At which strain along [110] under uniaxial stress does the volume per atom of CsSnBr3 (cubic perovskite) reach 39.855 Å³, to within 0.020 Å³? Calculations with PBE+D3(BJ) in VASP are used to find out. Calculations can be run only at the following settings: -2, -1, 0, +1 and +2 %.

Starting at −1 %, we obtain 39.535 Å³.

The value so far is too low. Since stretching a crystal usually gives it more volume, the next setting to try is +1 %, which gives 39.745 Å³.

A linear estimate from the last two runs puts the target at roughly +2.0 %. We therefore run at +2 %, the closest available setting, and obtain 39.850 Å³.

The result falls within the tolerance, so no further runs are needed. In all, three runs were made.